This entry determines the biaxial strain in the (001) plane at which the density of Sn2SeS3 (Imm2) reaches 4.499 g/cm³, within 0.006 g/cm³, using PET-OMat-S calculations in UPET. Calculations are available only at the following settings: -0.75, 0, +0.75 and +1.5 %.

Starting at 0 % yields 4.540 g/cm³. Given that stretching a crystal usually lowers its density, and that the present result is too high, the search continues with +1.5 %. The value there is 4.465 g/cm³.

A straight line through the last two runs reaches the target at about +0.82 %. The nearest available setting is +0.75 %, which gives 4.502 g/cm³. That result meets the target of 4.499 g/cm³ within the tolerance, so no further runs are needed.

The runs described above are listed below in the order in which they were made.

| strain (%) | density (g/cm³) |
|---|---|
| 0 | 4.540 |
| 1.5 | 4.465 |
| 0.75 | 4.502 |